We seek the share of In replaced by Nb at which InN (rock salt) has a volume per atom of 11.669 Å³, to within 0.100 Å³. The answer comes from PBEsol calculations run in VASP. Calculations are available only at 0, 25, 50, 75 and 100 %.

At 25 %, the first calculation gives 12.245 Å³.

The target lies below this value. A second run at 75 % is needed to see which way the value moves. It returns 11.065 Å³.

Drawing a straight line through the two latest points places the target near 49 %. The run is made at 50 %, the nearest available setting, and gives 11.703 Å³.

The run at 50 % meets the target with a value of 11.703 Å³. This required three runs in total.

For reference, the runs are listed below. The order follows the sequence of the calculations.

| share replaced (%) | volume per atom (Å³) |
|---|---|
| 25 | 12.245 |
| 75 | 11.065 |
| 50 | 11.703 |